**Finding the pressure that gives ZrMo3N4 (P-3m1) the wanted lattice parameter a**

For ZrMo3N4 (P-3m1) we search for the pressure that gives a lattice parameter a of 2.864 Å within 0.002 Å. Each run is an r2SCAN calculation in the unnamed plane-wave code. Only 0, 3, 6, 9 and 12 GPa are available as settings for a run.

The first run, at 6 GPa, gives 2.881 Å. The current result is too high. It helps to recall that pressure usually shortens the lattice parameters. Following that, we moved to 9 GPa, with a result of 2.872 Å. Fitting a straight line to the last two runs gives an estimate of about 11.7 GPa. We take 12 GPa, as close as we can get, and obtain 2.863 Å. That is close enough to 2.864 Å to count, so the search ends after three runs.